**Search among crystals of space group R-3m by mean nearest-neighbour distance**

Calculations with r2SCAN+D3(BJ) in VASP 6.6.1 are made, candidate by candidate, to find which of 10 crystals of space group R-3m reaches a mean nearest-neighbour distance of 2.89 Å within 0.03 Å.

Known values of mean atomic mass for all candidates are given in the following table.

| candidate | mean atomic mass (u) |
|---|---|
| La2SeCl2F2 | 66.53 |
| MnBi2Te4 | 140.47 |
| As | 74.92 |
| LaAgO2 | 69.69 |
| ZrO2 | 41.07 |
| MgTe | 75.95 |
| Ca2P | 37.04 |
| Ag | 107.87 |
| GaAgO2 | 52.40 |
| BSb | 66.28 |

The choice is guided by earlier results for crystals of space group R-3m, in which a higher mean atomic mass mostly came with a larger mean nearest-neighbour distance.

For As, the first candidate, a mean nearest-neighbour distance of 2.52 Å is obtained. A higher mean atomic mass is sought because the last value is too low. The candidate Ag (107.87 u) is taken and gives 2.88 Å. This result is close enough to 2.89 Å, and the crystal is taken as the one sought. In total, two runs were made.